This section finds, by PBEsol calculations in the unnamed plane-wave code, the pressure at which the electronic permittivity of LaVO4 (I4_1/amd) comes within 0.01 of 4.31. Calculations are available only at 0, 1.5, 3 and 4.5 GPa.

The search begins at 0 GPa with a result of 4.25.
Run 1 was placed at a boundary setting and returned a value below the target. All remaining candidates lie on one side of it. The next run, at 3 GPa, returned 4.31.
This is within the tolerance of the target, and the search ends.